The task: find the pressure that gives TiO2 (C2/m) a mean nearest-neighbour distance of 1.860 Å, within 0.001 Å. We use PBE in VASP 6.6.1. Only the settings 0, 2, 4 and 6 GPa are available for a run, and the search stays within them.

The first run, at 0 GPa, gives 1.864 Å. The current result is too high. Since pressure usually brings the atoms closer together, the next run moves to 2 GPa, which gives 1.859 Å. With this value inside the tolerance, no further run is needed.